The task in this entry is to find the biaxial strain in the (001) plane at which the volume per atom of Si3N4 (I-43d) comes to 9.749 Å³, with a tolerance of 0.010 Å³. I use PBE in VASP. Only the settings 0, +1, +2 and +3 % are open to calculation.

I start at +2 % and obtain 9.945 Å³. Because stretching a crystal usually gives it more volume, a value that is too high tells me which side to search. I choose +1 % and obtain 9.849 Å³. A linear estimate from the last two runs puts the target near 0.0 %. I run at 0 %, the closest available setting, and get 9.755 Å³. This is within the tolerance, so I stop here.

All runs mentioned above appear in the following table in the order of their making.

```json
[
  {"strain (%)": 2, "volume per atom (Å³)": 9.945},
  {"strain (%)": 1, "volume per atom (Å³)": 9.849},
  {"strain (%)": 0, "volume per atom (Å³)": 9.755}
]
```